# A search among crystals that contain magnesium for a given band gap

Which of 9 crystals that contain magnesium has a band gap of 3.3 eV, within 0.1 eV? The band gap is calculated for one candidate at a time, with LDA in Quantum ESPRESSO 7.5. Relaxation of the structures was done earlier, with r2SCAN. The table below gives the mean atomic mass of each candidate, which is already known.

```
candidate          mean atomic mass (u)
Mg2AlGa3O8 (R-3m)                    29
Mg3Be2CdTe6 (Cm)                     81
CaMg3Se4 (Cm)                        54
MgWO4 (P2/c)                         45
MgZn2Se2S (Imm2)                     58
Mg4SiGeO8 (P3m1)                     23
MgGa2Se4 (I-42m)                     69
MgCdSe2 (P3m1)                       74
MgAlGaO4 (Imma)                      26
```

Earlier results for crystals that contain magnesium show a trend. Those with a higher mean atomic mass mostly have a smaller band gap. We use this to guide the choice.

The first candidate is MgZn2Se2S. Its band gap comes out at 1.5 eV.

The result is below the target. The next choice is MgAlGaO4, with a lower mean atomic mass of 26 u. It gives 4.0 eV.

By a linear estimate, the target needs a mean atomic mass of about 35 u. Among the remaining crystals, Mg2AlGa3O8 is closest at 29 u. Its result is 3.5 eV.

This is too high, so the next candidate has a higher mean atomic mass: MgWO4, with 45 u. It gives 3.3 eV.

This matches the target of 3.3 eV. The search stops with this crystal.